This section looks for a maximum zone-centre phonon frequency without LO shift of 745 cm⁻¹, within 20 cm⁻¹, among 10 crystals that contain niobium. We compute the maximum zone-centre phonon frequency without LO shift of each candidate separately, with PET-OMat-S in UPET 0.3.1.

Earlier calculations provide the volume per atom for each candidate, as listed in the table.

<table>
<tr><th>candidate</th><th>structure</th><th>volume per atom (Å³)</th></tr>
<tr><td>Nb2W2As3P5</td><td>Cm</td><td>16.51</td></tr>
<tr><td>TaNbAl2O8</td><td>Imm2</td><td>10.65</td></tr>
<tr><td>Nb2Si3Sn2C3</td><td>R3m</td><td>15.75</td></tr>
<tr><td>HfNb2CN2</td><td>P3m1</td><td>11.46</td></tr>
<tr><td>TiNbAl2Co4</td><td>P-4m2</td><td>12.93</td></tr>
<tr><td>TaNb2PdSi4</td><td>Pm</td><td>15.57</td></tr>
<tr><td>NbVIr2O8</td><td>Pm</td><td>11.29</td></tr>
<tr><td>TaNbW2</td><td>Cmm2</td><td>17.13</td></tr>
<tr><td>NbWSi4</td><td>Cmmm</td><td>14.22</td></tr>
<tr><td>TiTa2NbO8</td><td>C2/m</td><td>11.87</td></tr>
</table>

Among crystals that contain niobium, earlier results link a larger volume per atom to a lower maximum zone-centre phonon frequency without LO shift in most cases. This guides the search.

For NbWSi4, the first candidate, the maximum zone-centre phonon frequency without LO shift is 384 cm⁻¹. The value falls short of the target. A smaller volume per atom is called for. TaNbAl2O8 has 10.65 Å³ and gives 841 cm⁻¹. A linear estimate from the last two results points to a volume per atom near 11.40 Å³. The closest remaining candidate is HfNb2CN2 (11.46 Å³). Its result is 597 cm⁻¹. By a straight line through the last two results, the target needs a volume per atom of about 10.97 Å³. We pick NbVIr2O8, whose volume per atom of 11.29 Å³ is closest. It gives 731 cm⁻¹. The crystal matches the target within the tolerance. The search ends.